The aim of this part of the work was to locate the strain along [0001] under uniaxial stress for which the density of Zr2Hf3C5 (R-3m) equals 10.20 g/cm³ within a tolerance of 0.01 g/cm³. The calculations were carried out with PBE in CP2K. Since runs are possible only at -1, 0, +1 and +2 %, the answer is restricted to these values.

The first calculation, at 0 %, gives 10.26 g/cm³. It is known that stretching a crystal usually lowers its density. As the current result was too high, this pointed to +2 % as the next setting, and the run there gave 10.14 g/cm³. A straight line through the last two results reaches the target at about +1.0 %. The nearest available setting is +1 %, which gives 10.20 g/cm³. The result is thus within the tolerance, and the search concluded after three runs in total.